We look for a crystal among 12 crystals of space group P222_1 whose formation energy is -1.6144 eV/atom, to within 0.0600 eV/atom. Each candidate is calculated in turn, using r2SCAN in VASP 6.6.1. The candidates and their volumes per atom, known from earlier calculations, are shown in the table below.

```
candidate,volume per atom (Å³)
Mg4HfTiS8,20.8
ScInAg2S4,24.4
AuPdSn4Bi4,27.0
ScInAu2S4,24.5
ScInCu2S4,21.1
GeSnS4,26.3
MgCdGe2As4,25.0
Ga2AgAuS4,21.5
AlGaAg2S4,21.3
Mg4HfTiSe8,24.1
CdHgAs4,25.8
Li2ScInS4,22.8
```

The choice of candidates follows a trend seen in earlier results for crystals of space group P222_1. In these, a larger volume per atom usually comes with a higher formation energy. The first candidate is AlGaAg2S4. Its formation energy comes out as -0.7802 eV/atom. Too high, so we move to a smaller volume per atom. The candidate is Mg4HfTiS8, at 20.8 Å³. The calculation yields -1.6427 eV/atom. This matches the target of -1.6144 eV/atom within the tolerance. It is the crystal that was sought.